A search among crystals that contain boron for a given maximum zone-centre phonon frequency without LO shift

Which of 11 crystals that contain boron has a maximum zone-centre phonon frequency without LO shift of 551.09 cm⁻¹, within 30.00 cm⁻¹? To find out, we calculate the maximum zone-centre phonon frequency without LO shift for one candidate after another with r2SCAN in the unnamed plane-wave code. We already have the mean atomic mass for all candidates, and it is listed here.

```
candidate          mean atomic mass (u)
ScBO3 (R-3c)                       20.8
MoB (Cmcm)                         53.4
GaBPN (P3m1)                       31.4
CoB (CsCl type)                    34.9
GaBP2 (P3m1)                       35.6
Ga7BAs8 (Pm)                       68.6
B13C2 (R-3m)                       11.0
TaB2 (P6/mmm)                      67.5
YB6 (Pm-3m)                        22.0
BaInBO3F2 (P-62c)                  43.6
AlNiBN (P4/nmm)                    27.6
```

For crystals that contain boron, earlier results suggest that the mean atomic mass and the maximum zone-centre phonon frequency without LO shift mostly move in opposite directions, so those with a higher mean atomic mass tend to have a lower maximum zone-centre phonon frequency without LO shift. This guides the choice.

The search begins with MoB, at 696.32 cm⁻¹.

Because the result is too high, we choose TaB2 next, whose mean atomic mass of 67.5 u is higher. Its value is 805.18 cm⁻¹.

Contrary to the rule of thumb, TaB2 takes us further from the target, which shows that the mean atomic mass alone does not decide the outcome. We carry on from here. Because the result is too high, we choose Ga7BAs8 next, whose mean atomic mass of 68.6 u is higher. Its value is 554.04 cm⁻¹.

That matches the target of 551.09 cm⁻¹ closely enough, and this crystal is the one the search was after.